Task: find the strain along [001] under uniaxial stress at which La2AlRuO6 (I4/m) has a transverse strain of 0.40 % (tolerance 0.08 %). Method: MACE-MPA-0, in MACE. Only the settings -2.4, -1.2, +1.2 and +2.4 % are available for calculation.

Starting at −2.4 %: 0.88 %. The value is too high. Given that a crystal that is stretched in one direction usually shrinks across it, the appropriate next setting is −1.2 %. The run with −1.2 % gives 0.43 %. This is close enough to the target, and the search ends here after two runs.